### Finding the pressure that gives CoNiW4 (R-3m) a chosen density

The task is to find the pressure at which CoNiW4 (R-3m) has a density of 15.449 g/cm³, within 0.030 g/cm³. Calculations with PBEsol, run in the unnamed code, provide the answer. The available runs cover 0, 3, 6 and 9 GPa and nothing in between.

We start at 0 GPa and obtain 15.267 g/cm³. So far the result is too low, and pressure raises the density. That points the search toward 3 GPa, where the value becomes 15.452 g/cm³. This result falls inside the tolerance, and the search stops here.